### Searching among crystals that contain hafnium for a prescribed density

To identify which of 11 crystals that contain hafnium reaches a density of 7.18 g/cm³ within 0.20 g/cm³, the density is calculated candidate by candidate with RPBE as implemented in SIESTA.

The following table gives the mean atomic mass of every candidate, which is known in advance.

| candidate | mean atomic mass (u) |
|---|---|
| HfTi4N5 (Immm) | 44.0 |
| HfTi2N3 (C2/m) | 52.7 |
| Hf2Co (antifluorite) | 138.6 |
| HfMo2 (cubic Laves) | 123.5 |
| HfH2 (I4/mmm) | 60.2 |
| HfSi2SnO8 (Pmmm) | 40.1 |
| ZrHfO4 (Pmc2_1) | 55.6 |
| Zr3HfC4 (C2/m) | 62.5 |
| Y2HfSiO7 (Cm) | 45.1 |
| ZrHfO4 (P2_1) | 55.6 |
| HfTiO4 (Pc) | 48.4 |

Earlier results for crystals that contain hafnium show that those with a higher mean atomic mass mostly have a higher density. This trend was used to guide the choice of candidates.

A value of 7.91 g/cm³ is found for the first candidate, Zr3HfC4.

The value is too high, and HfTi2N3, having a lower mean atomic mass of 52.7 u, is therefore examined. It gives 8.23 g/cm³.

For HfTi2N3, the result departs from the target rather than approaching it, which shows that the mean atomic mass does not fully determine the outcome. The search proceeds. To lower the result, a crystal with a lower mean atomic mass is selected: HfSi2SnO8 (40.1 u). Its calculation yields 6.13 g/cm³.

A linear estimate from the two most recent results suggests a mean atomic mass of roughly 46.4 u. The closest candidate left is Y2HfSiO7, at 45.1 u, which yields 4.95 g/cm³.

Contrary to expectation, the calculation of Y2HfSiO7 moves the result away from the target. The mean atomic mass is thus not all that counts, and the search is continued. To raise the result, a crystal with a higher mean atomic mass is selected: HfTiO4 (48.4 u). Its calculation yields 7.11 g/cm³.

The target of 7.18 g/cm³ is reached within the tolerance, and the search was completed after five runs with this crystal.